The task is to find the pressure at which CoSbS (Pmn2_1) has a volume per atom of 16.5 Å³, within 0.1 Å³. The runs use PBEsol in CP2K. Only the following settings are available: 0, 2.5, 5 and 7.5 GPa.

The first run is at 0 GPa. It gives 16.9 Å³. Because pressure lowers the volume per atom and the current value is too high, the next setting to try is 2.5 GPa. This yields 16.6 Å³. That meets the tolerance, and the search stops after two runs.